The task is to pick, from 8 crystals of space group R-3m that contain oxygen, the one whose Young's modulus is 21.7 GPa within 3.0 GPa. We work through the candidates one by one, using MACE-MPA-0+D3(BJ) in MACE.

From earlier calculations, we already know the volume per atom of each candidate. They are listed here.

```
candidate	volume per atom (Å³)
AlGaCu2O4	10.6
AlGaAu2O4	11.7
Cs2HgS2O6	18.7
Zn2Al3GaO8	9.8
AlGaAg2O4	11.7
ScZn2Ga3O8	11.0
Ga3InCd2O8	12.2
MgZnO2	9.7
```

Among crystals of space group R-3m that contain oxygen, earlier results show that the Young's modulus is mostly lower when the volume per atom is larger. This guides our choice of candidate. To begin, we take Zn2Al3GaO8, which gives 240.5 GPa. Too high. The next candidate should have a larger volume per atom, so we take Ga3InCd2O8, at 12.2 Å³, and get 132.5 GPa. The result is above the target. Following the rule of thumb, we move to a larger volume per atom and choose Cs2HgS2O6 (18.7 Å³), which gives 20.4 GPa. This is within the tolerance of the target, so this crystal is the one we were looking for.